### Picking one of the crystals that contain palladium by its maximum atomic spin moment

We have 13 crystals that contain palladium. We want one with a maximum atomic spin moment of 1.8 μB, give or take 0.1 μB. Each candidate is calculated separately with WC in Quantum ESPRESSO. The geometries were fixed in advance. They had been relaxed with PBEsol. First, the known values. Earlier calculations give each candidate's density of states near the Fermi level, as listed here.

| candidate | structure | DOS within 0.2 eV of the Fermi level (states/eV per atom) |
|---|---|---|
| Ni2PdPt | C2/m | 1.47 |
| Ni3Pd | Cmmm | 1.64 |
| MnCoPdPt | P4mm | 0.85 |
| FeCoPd2 | Pmmm | 0.97 |
| FePd | P4/mmm | 0.63 |
| Co3PdB2 | Fmm2 | 1.15 |
| Fe5Pd4Pt | P4/mmm | 0.63 |
| MnFeCoPd | P4mm | 1.25 |
| Co2NiPd | P4/mmm | 1.29 |
| MnCoNiPd | P4mm | 0.95 |
| Co2PdPt | C2/m | 1.05 |
| Fe2PdPt | Cmmm | 0.64 |
| FeNiPd2 | P2/m | 0.97 |

We can lean on earlier results for crystals that contain palladium. In those, the maximum atomic spin moment is mostly smaller where the density of states near the Fermi level is higher. So we pick candidates with that in mind.

The search begins with MnFeCoPd. Its maximum atomic spin moment is 2.7 μB.

Above target. We go to Ni2PdPt, with its higher density of states near the Fermi level of 1.47 states/eV per atom, and get 0.8 μB.

Fit a line through the two latest results. It suggests a density of states near the Fermi level of roughly 1.35 states/eV per atom. Among the rest, Co2NiPd is closest with 1.29 states/eV per atom. That gives 1.8 μB.

That is close enough to the target. This crystal is the one, and it took three runs to find.